Which of the crystals of space group P-1 has the band gap we want

Goal: find, among 10 crystals of space group P-1, a crystal with a band gap of 2.4 eV, within 0.1 eV. We run PBE in ABINIT 10.8.3 on one candidate at a time.

Let's start from what we have: the formation energy of every candidate, known from earlier calculations.

| candidate | formation energy (eV/atom) |
|---|---|
| TiAl12WMo2 | -0.29 |
| K4SnO4 | -1.49 |
| Na4SnO4 | -1.52 |
| Cs2Na2SiO4 | -1.97 |
| ZrHfTi2O8 | -3.20 |
| Rb4SnO4 | -1.43 |
| Cs2Li2SiO4 | -2.16 |
| ZrHf2TiO8 | -3.31 |
| ZrHfCoP | -0.95 |
| Li2BiAsF12 | -2.26 |

In crystals of space group P-1, the trend from earlier results is that the band gap is mostly smaller where the formation energy is higher. We'll let that guide the choice. The first candidate is ZrHfTi2O8, which gives 2.1 eV. This is too low. A crystal with a lower formation energy is next. This is ZrHf2TiO8, with a formation energy of -3.31 eV/atom. It gives 2.5 eV. This crystal fits, and the search ends after two runs.